Question: at which biaxial strain in the (100) plane does the mean nearest-neighbour distance of TiGeO4 (Cmmm) reach 1.9181 Å, within 0.0020 Å? Answered by calculations with PW91 in GPAW. Settings that can be run are limited to -2, -1, 0, +1 and +2 %.

First run at 0 %: 1.9294 Å. With the value too high, -1 % is taken next, since stretching a crystal usually moves its atoms apart. Obtained: 1.9183 Å. The target was 1.9181 Å, and this result is within tolerance. Done.